For WTeS (P-3m1), the number of layers is varied until the band gap is within 0.020 eV of 0.707 eV. All runs use HSE06@PBE in GPAW. Structure relaxation was carried out with PBE+D3(BJ) prior to the calculations reported here. The permitted settings are 1, 2, 3 and 5 layers. No other values can be requested.

Starting value: 1.845 eV at 1 layer.

After the first run, at a boundary setting, the value exceeded the target. The search continues on the one remaining side with 3 layers, which yields 0.750 eV.

Right direction, insufficient step. Next run at 5 layers: 0.706 eV.

This value meets the target within the tolerance, and the search is finished after three runs.

The following table lists every run described above, in order of execution.

```
layers,band gap (eV)
1,1.845
3,0.750
5,0.706
```